The following question is considered: at which biaxial strain in the (11-20) plane is a density of 4.286 g/cm³ obtained for YScAl2O6 (P-3m1), within 0.005 g/cm³? It is answered by calculations with PBEsol in Quantum ESPRESSO. The settings open to calculation are restricted to -0.8, 0, +0.8 and +1.6 %.

A value of 4.213 g/cm³ results from the first run, at +1.6 %.

Because the current result is too low and stretching a crystal usually lowers its density, the search proceeds to +0.8 %. The value found there is 4.250 g/cm³.

A straight line through the last two runs reaches the target at about +0.02 %. The nearest available setting is 0 %, which gives 4.285 g/cm³.

The deviation from the target of 4.286 g/cm³ is within the tolerance, so the search stops here, after three runs in all.

For reference, the runs are summarised below in the sequence in which they were made.

| strain (%) | density (g/cm³) |
|---|---|
| 1.6 | 4.213 |
| 0.8 | 4.250 |
| 0 | 4.285 |